Calculations with LDA in Quantum ESPRESSO are used to find which of 8 point defects in crystals that contain gallium has a defect formation energy of 3.47 eV, within 0.30 eV. They are made for one candidate at a time.

Previous calculations provide the maximum shift of a host atom for all candidates. They are shown in the table that follows.

| candidate | crystal structure | defect | max. shift of a host atom (Å) |
|---|---|---|---|
| MgGaInO4 | R3m | Ga vacancy, cell of 27 atoms | 0.42 |
| Sc2GaIn2N5 | R3m | N vacancy (site 2 of 5), cell of 29 atoms | 0.11 |
| LiGaO2 | R-3m | Li vacancy, cell of 27 atoms | 0.07 |
| GaP | R-3m | Ga interstitial, cell of 29 atoms | 0.21 |
| Ga3AlN4 | Cmm2 | Ga-on-Al antisite, +1% biaxial strain in the (110) plane, cell of 32 atoms | 0.05 |
| InGaZnO4 | R3m | Ga-on-Zn antisite, cell of 28 atoms | 0.09 |
| GaAl3N4 | P3m1 | Al vacancy (site 1 of 3), cell of 31 atoms | 0.22 |
| MgGa2O4 | spinel | H interstitial, cell of 29 atoms | 0.31 |

Within point defects in crystals that contain gallium, earlier results show a larger maximum shift of a host atom mostly paired with a higher defect formation energy, and this is what guides the choice here. Starting with the Ga-on-Zn antisite in InGaZnO4, we find a defect formation energy of -0.19 eV. The result lies below the target. We therefore turn to a crystal with a larger maximum shift of a host atom, namely the Al vacancy in GaAl3N4 (0.22 Å), and obtain 9.94 eV. A linear estimate from the last two results places the target near a maximum shift of a host atom of 0.14 Å. The closest candidate left is the N vacancy in Sc2GaIn2N5, with 0.11 Å. It yields 3.30 eV. Its result lies within the tolerance of the target, so this is the crystal sought, found after three runs.